## Picking one crystal from crystals of space group P-4m2 by its band gap

Using PBE0 in VASP, candidates from 10 crystals of space group P-4m2 are calculated in turn to find a band gap of 2.03 eV, within 0.20 eV. Geometries come from an earlier relaxation with PBEsol.

The table gives the mean atomic mass of each candidate, known in advance.

| candidate | mean atomic mass (u) |
|---|---|
| ZrHf2Si4SnO16 | 39.0 |
| KTiCuN2 | 35.7 |
| YInN2 | 57.9 |
| GaBAs2 | 57.6 |
| ZrHfO4 | 55.6 |
| GaInSb2 | 107.0 |
| ScInN2 | 46.9 |
| Ca6As2Br3Cl3 | 52.6 |
| MgHgS2 | 72.3 |
| Hf2NiPtGe2 | 126.0 |

Guide for the choice: in earlier results for crystals of space group P-4m2, mean atomic mass and band gap mostly move in opposite directions, a higher mean atomic mass with a smaller band gap.

1. First candidate: Ca6As2Br3Cl3, with a band gap of 3.26 eV.
2. Since the value is too high, MgHgS2 is tried next for its higher mean atomic mass of 72.3 u. It gives 2.85 eV.
3. Following a straight line through the last two results, a mean atomic mass of about 111.7 u should fit. GaInSb2, with 107.0 u, is the nearest remaining and gives 1.08 eV.

Target 2.03 eV not reached. The rule behind the search and the results to date point to a mean atomic mass between 72.3 u and 107.0 u. No untried candidate lies there. The closest result came from MgHgS2, with 2.85 eV.